The aim is to find the biaxial strain in the (001) plane at which the band gap of W3MoO12 (P4) reaches 0.823 eV, within 0.008 eV. Calculations with PBEsol in VASP are used. Results can be obtained for -1.5, -1, -0.5 and 0 %, but not for intermediate or other settings.

The run at 0 % comes first and gives 0.665 eV. With the value of the first run too low at the extreme setting, the search can proceed in one direction only. It continues with -0.5 %, giving 0.715 eV. A straight line through the two latest results meets the target near -1.58 %, so -1.5 % is run next. It gives 0.820 eV. The result meets the target of 0.823 eV within tolerance, so the search stops here, after three runs.